This section searches 11 crystals that contain magnesium for one with a formation energy of -0.606 eV/atom, to within 0.090 eV/atom. Candidates are calculated one at a time with MACE-MPA-0 in MACE 0.3.16. For each candidate, the volume per atom is already known from earlier calculations. These values are listed below.

```
candidate,volume per atom (Å³)
MgZnCd4O6 (P3m1),15.39
LaMgBiSb (P4/nmm),29.29
Mg3GaInO6 (R3m),12.20
Mg2ZnGeO4 (P4mm),12.10
Mg2ZrTiO6 (I4/m),11.81
MgZn2Te3 (P6_3mc),31.52
Mg3SeS2 (P3m1),24.56
Lu4MgZnPd2 (R-3m),21.75
MgZr2O5 (Cmcm),14.05
Mg3SnO (Pm-3m),16.34
Mg2Zn3CdSe6 (P3m1),25.93
```

The choice was guided by a trend seen in earlier results for crystals that contain magnesium, namely that a larger volume per atom mostly comes with a higher formation energy.

The search begins with Mg3SnO, for which the calculation gives -1.130 eV/atom.

This is too low, so a crystal with a larger volume per atom is tried next: Lu4MgZnPd2, whose volume per atom is 21.75 Å³. It gives -0.553 eV/atom.

The result agrees with the target of -0.606 eV/atom within the tolerance, and the search among the crystals ends here.